**Finding the biaxial strain in the (100) plane that gives Sr2ZrSnO6 (I4/m) a chosen density**

We want the biaxial strain in the (100) plane at which Sr2ZrSnO6 (I4/m) has a density of 6.09 g/cm³, within 0.01 g/cm³. To find it, runs are made with PBEsol in VASP 6.6.1. Runs are possible at -2.4, -1.6, -0.8 and 0 % and at no other settings.

The first run, at 0 %, gives 5.91 g/cm³. The current value is too low. It is known that stretching a crystal usually lowers its density, so the appropriate next step is -0.8 %, for which the value is 5.97 g/cm³.

From the last two runs, a linear estimate places the target near -2.40 %. The run at -2.4 %, the nearest available, yields 6.09 g/cm³. The result falls within the tolerance, so no further runs are needed. In all, three runs were made.

Taken together, the runs form the table below, arranged in the order in which they were made.

| strain (%) | density (g/cm³) |
|---|---|
| 0 | 5.91 |
| -0.8 | 5.97 |
| -2.4 | 6.09 |